I search 11 crystals that contain germanium for a mean nearest-neighbour distance of 2.4502 Å, within 0.0300 Å. Each candidate gets its own AM05 calculation in SIESTA 5.4.2.

Here is the known mean atomic mass of every candidate.

```
candidate,mean atomic mass (u)
LaNi2Ge2 (I4/mmm),80.3
TiTaSiGe (Pmm2),82.4
Ni4GeSn (P-6m2),71.0
Si3Ge5 (Cm),55.9
Ge5Sn2C (Pm),76.6
CsGeBr3 (cubic perovskite),89.1
HfGeO4 (P-4m2),52.5
Ti3GeO8 (R3m),28.7
MgGeP2 (P3m1),39.7
CdGeO3 (R-3),46.6
Ge4SnC (Cm),70.2
```

For crystals that contain germanium, earlier results show the mean atomic mass and the mean nearest-neighbour distance mostly rising together. I use this to pick the next candidate.

Ge5Sn2C goes first, at 2.3678 Å. The result falls short, so a crystal with a higher mean atomic mass comes next. For TiTaSiGe (82.4 u) I get 2.6739 Å. A straight line through the last two results puts the target at a mean atomic mass of about 78.2 u. Of the crystals left, LaNi2Ge2 comes nearest (80.3 u), and it gives 2.5378 Å. I have no untried candidate left in the range that matters. The data and the search rule put the mean atomic mass of the wanted crystal between 76.6 u and 80.3 u, yet every remaining crystal lies outside that window. Ge5Sn2C comes closest with 2.3678 Å.